Setting the density of AlGaIn2As4 (Pmm2) by varying the share of As replaced by P

At what share of As replaced by P does the density of AlGaIn2As4 (Pmm2) reach 4.01 g/cm³, to within 0.05 g/cm³? We answer this with PBE+D3 calculations in CP2K. Since calculations could be done at 0, 25, 50, 75 and 100 % only, the question must be answered among these values.

We begin at 0 % and obtain 4.98 g/cm³. The first run used a setting at the end of the available range, and its result was too high. Only settings on one side therefore remain, and the next to try is 50 %, which gives 4.54 g/cm³. Still short of the target, we push on to 100 %, where the result is 4.04 g/cm³. This lies within the tolerance, so 4.01 g/cm³ counts as reached after three runs in total.

Here, in the order they were made, are all the runs discussed above.

| share replaced (%) | density (g/cm³) |
|---|---|
| 0 | 4.98 |
| 50 | 4.54 |
| 100 | 4.04 |